We want the biaxial strain in the (11-20) plane at which CoNiPd (P3m1) has a mean nearest-neighbour distance of 2.469 Å, to within 0.004 Å, and we find it with EAM calculations in LAMMPS. The possible settings are -3, -1.5, 0, +1.5 and +3 %. Runs at other values are not an option.

We start at 0 % and get 2.534 Å. Physics gives a clear hint here, since stretching a crystal usually moves its atoms apart. As the value so far is too high, the next step is -3 %, which yields 2.469 Å. This meets the target of 2.469 Å within the tolerance, so no further runs are needed. In all, the search took two runs.